This section searches 12 crystals that contain silicon for a minimum direct gap of 1.67 eV, with a tolerance of 0.10 eV. The minimum direct gap is calculated for each candidate in turn, with G0W0@HSE06 in VASP 6.6.1. The geometries come from an earlier relaxation with r2SCAN.

The table below gives the mean atomic mass of every candidate, which is known in advance.

| candidate | structure | mean atomic mass (u) |
|---|---|---|
| Si3Ge | R3m | 39.2 |
| SiC | P6_3mc | 20.0 |
| WSi2 | P6_222 | 80.0 |
| ZnGa2SiN4 | I-42m | 36.1 |
| SiSn | P6_3mc | 73.4 |
| SiGe | P6_3mc | 50.4 |
| SiSe2 | I-42d | 62.0 |
| Si2PN3 | P2_1 | 21.5 |
| Zn2Si2As3P | C2 | 55.3 |
| Si3Sn | R3m | 50.7 |
| MoSi2 | P6_222 | 50.7 |
| SiGe | P-6m2 | 50.4 |

The choice is guided by a trend seen in earlier results for crystals that contain silicon: those with a higher mean atomic mass mostly show a smaller minimum direct gap.

The calculation for WSi2, the first candidate, gives 0.92 eV. To bring the value up, a crystal with a lower mean atomic mass is chosen: SiSn, at 73.4 u. It gives 1.04 eV. On a straight line through the two latest results, the target corresponds to a mean atomic mass near 38.8 u. Next is Si3Ge, the closest of those left at 39.2 u. It gives 2.09 eV. Too high, so SiGe (P6_3mc) is tried next, with a higher mean atomic mass of 50.4 u. Its result is 1.61 eV. That matches the target of 1.67 eV, and the search stops with this crystal.